For Sb2Te3 (R-3m), a volume per atom of 31.990 Å³ is wanted, within 0.060 Å³. The biaxial strain in the (0001) plane that gives it is found from PBE+D3(BJ) calculations in VASP. Runs are possible only at -2, -1, 0, +1 and +2 %.

The first run is made at -2 %. It gives 30.859 Å³. -1 % is chosen next. The reason is that the current value is too low and stretching a crystal usually gives it more volume. The run at -1 % gives 31.151 Å³.

A straight line through the last two runs reaches the target at about +1.9 %. The nearest available setting is +2 %. It gives 32.023 Å³. This is within the tolerance, and the search ends.